### A target ionisation energy among films with (110) faces

Which of 12 films with (110) faces has an ionisation energy of 7.2 eV, within 0.1 eV? We calculated the ionisation energy for one candidate at a time with PBE in VASP 6.6.1.

From earlier calculations, the candidates have the following mean nearest-neighbour distances:

```
candidate,crystal structure,film,mean nearest-neighbour distance (Å)
LiF(110),rock salt,12.9 Å,1.969
Si2N2O(110),Cmc2_1,4.7 Å,1.642
ZrSeS(110),Imma,10.7 Å,2.528
AlP(110),zinc blende,13.5 Å,2.361
InAs(110),zinc blende,17.5 Å,2.666
Ba2S3(110),I4_1md,8.6 Å,2.675
Mg2ZnCdO4(110),P4mm,4.4 Å,2.099
CuInS2(110),I-42d,5.9 Å,2.305
GaSb(110),–,"9 Å, Sb at the surface",2.680
SnTe(110),rock salt,13.6 Å,3.016
HfSiO4(110),I4_1/amd,9.4 Å,1.726
Li2Zn3InN3(110),–,"10 Å, In at the surface",2.097
```

For films with (110) faces, earlier results show that a larger mean nearest-neighbour distance mostly goes with a lower ionisation energy. The choice of candidate follows this.

The first candidate is InAs(110), with an ionisation energy of 4.8 eV. The value is too low, so the next candidate, HfSiO4(110), has a smaller mean nearest-neighbour distance (1.726 Å). It yields 7.9 eV. The last two results, taken on a straight line, point to a mean nearest-neighbour distance near 1.938 Å. Next is LiF(110), closest at 1.969 Å. It gives 7.2 eV. That identifies the crystal sought, and no further candidates are needed.